## Effect of pressure on the lattice parameter a of ScAl3 (Cu3Au type)

The pressure at which ScAl3 (Cu3Au type) attains a lattice parameter a of 3.9500 Å, within 0.0060 Å, is sought through calculations with PBEsol in the unnamed plane-wave code. The runs are restricted to 0, 2.5, 5 and 10 GPa.

At 0 GPa the result is 4.0718 Å. It is known that pressure usually shortens the lattice parameters. As the value obtained so far is too high, 5 GPa is chosen next and yields 4.0053 Å. A linear estimate places the target at about 9.2 GPa. The run at the nearest setting, 10 GPa, yields 3.9505 Å. The result matches the target of 3.9500 Å within the tolerance, so the search ends after three runs.